The question is which of 9 crystals that contain zinc reaches an elastic constant C13 of 34.31 GPa, within 1.00 GPa. Candidates are calculated one after another using optPBE-vdW in VASP 6.6.1.

Each candidate and its mean nearest-neighbour distance, computed earlier:

| candidate | structure | mean nearest-neighbour distance (Å) |
|---|---|---|
| Zn2GaPN4 | I-4 | 1.81 |
| Zn2AlAgTe4 | I-42m | 2.69 |
| ZnAlSbSe | R3m | 2.55 |
| ZnBeTe2 | P3m1 | 2.53 |
| NaZn2AlTe4 | I-42m | 2.71 |
| Zn3Be2Se4S | I-4m2 | 2.35 |
| ZnAlPSe | R3m | 2.40 |
| ZnAlSeN | R3m | 2.12 |
| Zn2AlAuTe4 | I-42m | 2.69 |

Earlier results for crystals that contain zinc show that those with a larger mean nearest-neighbour distance mostly have a lower elastic constant C13. This guides the choice.

1. The first candidate is ZnAlSeN. Its elastic constant C13 comes out as 52.67 GPa.
2. Since the value is too high, Zn3Be2Se4S is tried next for its larger mean nearest-neighbour distance of 2.35 Å. It gives 49.59 GPa.
3. The value lies above the target. A larger mean nearest-neighbour distance is called for, and ZnBeTe2, at 2.53 Å, gives 22.13 GPa.
4. The last two results give a linear estimate of about 2.45 Å for the mean nearest-neighbour distance. Among the remaining crystals ZnAlPSe is closest, at 2.40 Å. It gives 35.28 GPa.

Found after four runs: this crystal is within the tolerance of the target value.